Searching crystals of three elements for a crystal of given elastic constant C11

Out of 12 crystals of three elements, which has an elastic constant C11 of 281.97 GPa, within 20.00 GPa? I computed candidates one after another with LDA in Quantum ESPRESSO. Earlier calculations give the mean nearest-neighbour distance of each candidate:

```
candidate     structure  mean nearest-neighbour distance (Å)
LiAlGe     half-Heusler                                2.549
Hf2TiC3           P-3m1                                2.228
TiSi4C5             R3m                                1.886
Ag3AuS2             R32                                2.318
Al2CoCu         Heusler                                2.473
InBN2             P-4m2                                1.761
TiInAg2         Heusler                                2.800
KNbO3               R3m                                2.070
MoTeSe            P-6m2                                2.603
LiAg2Ge         Heusler                                2.693
ZrHfN2            P-6m2                                2.243
Al2AsP            I-42d                                2.377
```

Among crystals of three elements, those with a larger mean nearest-neighbour distance have mostly had a lower elastic constant C11 in earlier results. That guides which candidate to try.

InBN2 goes first and gives an elastic constant C11 of 422.08 GPa.

Since the value is too high, the next candidate is KNbO3, whose mean nearest-neighbour distance is larger (2.070 Å). Result: 283.90 GPa.

It matches 281.97 GPa, which ends the search after two runs.